### Finding the pressure at which CaSi (Cmcm) reaches a wanted lattice parameter c

We look for the pressure at which CaSi (Cmcm) has a lattice parameter c of 3.852 Å (to within 0.007 Å), using PET-MAD-S 1.6 in UPET 0.3.1. Runs can be performed at 0, 2, 4, 6 and 8 GPa, but not at any intermediate setting.

A first run at 0 GPa gives 3.890 Å. The value we have is too high, and pressure usually shortens the lattice parameters. This places the next run at 4 GPa, which returns 3.813 Å.

By a linear estimate the target lies near 2.0 GPa. The nearest setting we can use is 2 GPa, which gives 3.849 Å. The result falls within the tolerance, and no further runs are needed.